# Finding the strain along [0001] under uniaxial stress that gives GeC (R-3m) a chosen band gap

For GeC (R-3m), the strain along [0001] under uniaxial stress is varied until the band gap reaches 0.243 eV within 0.010 eV, with each run calculated by PBEsol in VASP. The choice is limited to -1.2, 0, +1.2 and +2.4 %, because runs were possible only at these settings.

At 0 %, the first calculation gives 0.412 eV. Too high so far, and with only one run the direction is not known. A second run at -1.2 % gives 0.516 eV. A linear estimate based on the last two runs points to about +1.9 %. We therefore run at +2.4 %, the closest available setting, and obtain 0.239 eV. The difference from the target is within the tolerance, and the search was complete after three runs.

The following table gives every run from this section in the order of calculation.

```
strain (%)  band gap (eV)
0                   0.412
-1.2                0.516
2.4                 0.239
```